Screening crystals that contain niobium for a target density of states near the Fermi level

Here is how I searched 10 crystals that contain niobium for a density of states near the Fermi level of 0.596 states/eV per atom, within 0.030 states/eV per atom. The runs used PBEsol in VASP, one candidate at a time. Earlier calculations give the mean nearest-neighbour distance for each candidate:

```
candidate           mean nearest-neighbour distance (Å)
Nb5W (P2/m)                                        2.79
YNbMo4 (F-43m)                                     2.82
NbVCN (P4/mmm)                                     2.13
ZrNbMo2N4 (Cmmm)                                   2.17
TiNbO4 (Imm2)                                      1.89
TiNbCrN3 (P3m1)                                    2.09
Ta3Nb3Sn2 (Pmm2)                                   2.67
HfNb3 (P2/m)                                       2.82
Nb3Sn (Cu3Au type)                                 2.95
NbO2 (rutile)                                      2.01
```

Among crystals that contain niobium, a larger mean nearest-neighbour distance mostly goes with a higher density of states near the Fermi level. That guides the choice here.

The first run was for HfNb3. It gave a density of states near the Fermi level of 1.413 states/eV per atom. The value was too high, so the next candidate needed a smaller mean nearest-neighbour distance. TiNbO4 has 1.89 Å. Its result was 0.605 states/eV per atom. This one fits, so I stopped here.